Finding the strain along [11-20] under uniaxial stress that gives Li2TaNbO6 (R3) a set transverse strain

For Li2TaNbO6 (R3), the strain along [11-20] under uniaxial stress that gives a transverse strain of 0.57 %, within 0.05 %, is sought with PBEsol calculations in VASP. Available settings for runs: -2.4, -1.2, +1.2 and +2.4 %, and none in between.

The first run, at +2.4 %, gives -0.46 %.

The value so far is too low. Since a crystal that is stretched in one direction usually shrinks across it, the next run uses -1.2 %, which gives 0.27 %.

A straight line through the last two runs reaches the target at about -2.7 %. The nearest available setting, -2.4 %, gives 0.55 %.

That is close enough to 0.57 %, within tolerance, so no further run is made.